Among 11 crystals that contain lithium, the one with a formation energy of -0.7700 eV/atom, within 0.1000 eV/atom, is sought. The formation energy is calculated with PBEsol in Quantum ESPRESSO for one candidate at a time. Values of volume per atom from earlier calculations are given for each candidate in the following table.

| candidate | volume per atom (Å³) |
|---|---|
| KLiTa2O6 (Cmmm) | 12.301 |
| Ca2LiRuO6 (I4/m) | 10.843 |
| LiIn2AgTe4 (I-4) | 32.685 |
| Li5PO (F-43m) | 14.333 |
| Ca4LiB3N6 (Im-3m) | 12.461 |
| LiAu2F4 (spinel) | 14.020 |
| Li2AgPb (F-43m) | 18.201 |
| Li6MgF8 (Fm-3m) | 9.063 |
| Ba2LiReO6 (Fm-3m) | 13.183 |
| LiCo2Ge (Heusler) | 10.505 |
| Li3VO4 (Pmn2_1) | 10.485 |

Among crystals that contain lithium, earlier results show that the formation energy is mostly higher where the volume per atom is larger. The candidates are chosen with this in mind.

The first candidate is Ba2LiReO6, for which a formation energy of -2.4590 eV/atom is obtained.

A larger volume per atom is sought in the next candidate because the last result lies below the target. This leads to Li2AgPb, with 18.201 Å³, which gives -0.2934 eV/atom.

Drawing a straight line through the last two points, the target should sit near a volume per atom of 17.097 Å³. Li5PO is nearest among those left, with 14.333 Å³, and comes out at -0.7797 eV/atom.

With this result inside the tolerance, the crystal is identified as the one sought, after three runs.